We look for a band gap of 2.80 eV, within 0.09 eV, among 8 crystals that contain sulfur. Each candidate gets its own PBEsol+U calculation in Quantum ESPRESSO. Before these calculations, the structures had been relaxed with r2SCAN.

The mean atomic mass is known for every candidate. It is given below:

| candidate | mean atomic mass (u) |
|---|---|
| Hg5Se2S3 (R3m) | 125.71 |
| Hg5SeS4 (I-4m2) | 121.02 |
| Zn5SeS4 (I-4m2) | 53.41 |
| Mg5SeS4 (I-4m2) | 32.87 |
| TaCu3Se2S2 (Cmm2) | 74.21 |
| Zn5Se2S3 (R3m) | 58.10 |
| BaCu2S2 (I4/mmm) | 65.71 |
| TaCu3S4 (P-43m) | 62.48 |

Earlier results for crystals that contain sulfur show that a higher mean atomic mass mostly goes with a smaller band gap. This guides the choice among these candidates.

Zn5Se2S3 is calculated first and gives 1.45 eV.

The result is below the target, so we pick a crystal with a lower mean atomic mass. This is Mg5SeS4, with 32.87 u. It yields 2.85 eV.

Its result meets the target of 2.80 eV. This crystal is the answer.